# Which biaxial strain in the (11-20) plane gives AlAgO2 (P6_3/mmc) the wanted strain normal to the plane

The target is a strain normal to the plane of -0.647 % for AlAgO2 (P6_3/mmc), with a tolerance of 0.070 %. The setting varied is biaxial strain in the (11-20) plane. Each run is an r2SCAN+D3(BJ) calculation in the unnamed plane-wave code. Only -1.5, -0.75, +0.75 and +1.5 % can be used as settings.

At -0.75 %, the first result is 0.384 %.

A value that is too high calls for a change of setting. It is known that a crystal that is stretched in a plane usually gets thinner across it. This points to +1.5 %. With +1.5 %, the value is -0.685 %.

The search ends here, after two runs. The result is within the tolerance.

Interpolating between runs gives about +1.420 % for exactly -0.647 %.